Adjusting pressure to reach a target volume per atom in InAg5Sn2 (Pmm2)

Target for this search: a volume per atom of 19.5 Å³ for InAg5Sn2 (Pmm2), within 0.1 Å³, set by choosing the pressure. The runs are done with PBE in GPAW. For now, the runs are limited to the settings 0, 1, 2 and 4 GPa.

Starting at 0 GPa, the calculation gives 20.6 Å³. So far the result is too high. It is known that pressure lowers the volume per atom. Following this, the search moves to 2 GPa and obtains 20.0 Å³. Following a linear estimate from the last two results, the target lies near 3.7 GPa, so the next run is at 4 GPa. It gives 19.5 Å³. That is close enough to 19.5 Å³, and the search stops after three runs.